This search looks for the share of Te replaced by Se that gives Te (P4/mmm) a lattice parameter a of 3.144 Å, within 0.001 Å. All runs use PBEsol in VASP. Only a fixed set of settings is available for runs, namely 0, 3.12, 6.25 and 12.5 %.

Starting at 6.25 %, we get 3.142 Å.

That is too low, and from one run we cannot tell which way to go, so the second run is at 3.12 %. It gives 3.144 Å. With 3.144 Å at 3.12 %, we are within range of 3.144 Å. The search needed two runs.